## Setting the density of FeB3N4 (P-6m2) by pressure

I ran PBE+D3(BJ) in GPAW to find the pressure at which FeB3N4 (P-6m2) reaches a density of 3.08 g/cm³. The tolerance was 0.01 g/cm³. The settings available to me are 0, 0.5, 1 and 1.5 GPa, and nothing in between.

Starting at 0 GPa, I got 2.95 g/cm³.

The current value is too low. The relevant fact here is that pressure raises the density. Following it, the next setting is 0.5 GPa. That run gives 3.00 g/cm³.

A straight line through the last two runs reaches the target at about 1.30 GPa. The nearest available setting is 1.5 GPa, which gives 3.08 g/cm³.

This is close enough to 3.08 g/cm³. The search ends after three runs.